### The biaxial strain in the (110) plane at which SnO2 (rutile) reaches a target minimum direct gap

We determine the biaxial strain in the (110) plane at which SnO2 (rutile) has a minimum direct gap of 0.623 eV. The tolerance is 0.020 eV. Calculations use LDA as implemented in GPAW. The crystal structures were relaxed beforehand with r2SCAN. Calculations are available only at -0.75, 0, +0.75 and +1.5 %.

Our first run uses 0 % and returns 0.918 eV. This value is too high. One run does not show the direction, so we try +0.75 %. It gives 0.772 eV. Fitting a straight line to the last two points gives roughly +1.52 %. The nearest setting we can use is +1.5 %. It returns 0.627 eV. The search is complete after three runs, as this result lies within the tolerance.